Films with (0001) faces with a prescribed electron affinity

The question is which of 9 films with (0001) faces has an electron affinity of 1.419 eV, within 0.100 eV. The electron affinity is calculated with PBE+D3 in CP2K 2026.2, one candidate at a time. All structures used here had previously been relaxed with PBEsol.

The table below lists the band gap of every candidate, taken from earlier calculations.

\begin{tabular}{lrrr}
\hline
candidate & crystal structure & film & band gap (eV) \\
\hline
Ga2O3(0001) & R-3c & 6.7 Å & 3.1 \\
La2O3(0001) & P-3m1 & 12.1 Å & 4.1 \\
GeO2(0001) & P3\_221 & 9.5 Å & 3.4 \\
Ge3N4(0001) & P6\_3/m & 4.6 Å & 0.4 \\
GaInO3(0001) & R-3 & 14.1 Å & 1.8 \\
InCu3O2(0001) & R-3m & 13.0 Å & 0.2 \\
In2O3(0001) & R-3c & 9.7 Å & 1.5 \\
CdSnO3(0001) & R-3 & 5.0 Å & 2.1 \\
Al2O3(0001) & R-3c & 4.3 Å & 3.5 \\
\hline
\end{tabular}

Since earlier results for films with (0001) faces mostly pair a larger band gap with a smaller electron affinity, the search is steered accordingly.

Starting with CdSnO3(0001), the result is 4.148 eV. Too high. Moving to a larger band gap, the next candidate is La2O3(0001) (4.1 eV), which gives 1.406 eV. This crystal matches the target, and the search ends here.